Here is how I searched 12 crystals of space group Pm-3m that contain oxygen for a shear modulus of 25.7 GPa, to within 2.0 GPa. Each candidate was calculated separately with PBE in VASP 6.6.1. Here is the formation energy for each candidate, taken from earlier calculations:

```
candidate  formation energy (eV/atom)
Ba3EuO4                       -2.4882
BaEu3O4                       -2.6472
Mg3ZnO4                       -2.3744
Ce3ZrO8                       -3.4195
ZnCd3O4                       -1.0182
Ba4SeO3                       -2.1586
Yb4S3O                        -2.3156
Ca4SO3                        -2.5449
Eu3GaO                        -1.3443
MgZn3O4                       -1.6530
Ba3CdO4                       -2.0053
Sr3SnO                        -1.5140
```

I chose with one rule in mind: for crystals of space group Pm-3m that contain oxygen, earlier results show the formation energy and the shear modulus mostly move in opposite directions, so a higher formation energy points to a lower shear modulus.

I started with Mg3ZnO4, whose shear modulus came out at 103.3 GPa. That was too high. I tried Eu3GaO next, with a formation energy of -1.3443 eV/atom, which is higher, and found 26.8 GPa. So this is the crystal I was looking for, and I stopped after two runs.